Here the task is to find the pressure that brings the density of Ca (fcc) to 1.70 g/cm³, with a tolerance of 0.01 g/cm³. The runs are done with PBE in SIESTA 5.4.2. The runs I have available cover 0, 0.5, 1 and 2 GPa and nothing in between.

I begin at 0 GPa, which gives 1.66 g/cm³.

Since the value is too low and pressure raises the density, I shift to 0.5 GPa. The result there is 1.70 g/cm³.

This is close enough to the target of 1.70 g/cm³, and the search ends after two runs.